Finding a crystal with a given volume per atom among crystals of space group P2/m

Using PBEsol in GPAW, we calculate the volume per atom of 14 crystals of space group P2/m one at a time until we find one that reaches 19.635 Å³ within 0.600 Å³.

We already know the mean atomic mass of all the candidates, and it is given in the following table.

```json
[
  {"candidate": "Ge5C", "mean atomic mass (u)": 62.53},
  {"candidate": "Al7Co5Pt2", "mean atomic mass (u)": 62.41},
  {"candidate": "Sn4Te2SeS", "mean atomic mass (u)": 105.13},
  {"candidate": "ScAg2BiS4", "mean atomic mass (u)": 74.74},
  {"candidate": "TaNbC", "mean atomic mass (u)": 95.29},
  {"candidate": "CuAu3Bi4", "mean atomic mass (u)": 186.30},
  {"candidate": "Cd8Se5S3", "mean atomic mass (u)": 86.89},
  {"candidate": "Pb6SeS5", "mean atomic mass (u)": 123.54},
  {"candidate": "Ge4Te2SeS", "mean atomic mass (u)": 82.09},
  {"candidate": "NbW2Mo", "mean atomic mass (u)": 139.13},
  {"candidate": "InCu7O4", "mean atomic mass (u)": 51.97},
  {"candidate": "InCuAu2Sn4", "mean atomic mass (u)": 130.89},
  {"candidate": "Pb4Te2SeS", "mean atomic mass (u)": 149.38},
  {"candidate": "Cu3AuSb4", "mean atomic mass (u)": 109.33}
]
```

Within crystals of space group P2/m, earlier results show that a larger volume per atom is mostly found together with a higher mean atomic mass, and we let this guide the choice. Beginning with InCuAu2Sn4, we find a volume per atom of 22.982 Å³. Since the result is too high, Cu3AuSb4 comes next. Its mean atomic mass of 109.33 u is lower. The calculation gives 19.992 Å³. The result lies close enough to the target of 19.635 Å³, and this crystal is therefore the one sought.